Determination of the pressure that yields a target elastic constant C33 in SiO2 (P4_12_12)

For SiO2 (P4_12_12), the pressure is sought at which the elastic constant C33 comes to 53 GPa, with a tolerance of 1 GPa. The runs are PBEsol calculations performed in VASP. Within the present scheme, calculations are possible exclusively at 0, 1.5, 3 and 6 GPa.

At 0 GPa, the first calculation yields 45 GPa. The search began at an extreme of the available settings. The value obtained there was too low, which leaves only settings on one side. Of these, 1.5 GPa is taken next and gives 46 GPa.

The value moved towards the target but not far enough. Continuing in the same direction, the run at 3 GPa gives 54 GPa. The result is within the tolerance, so the search is complete after three runs.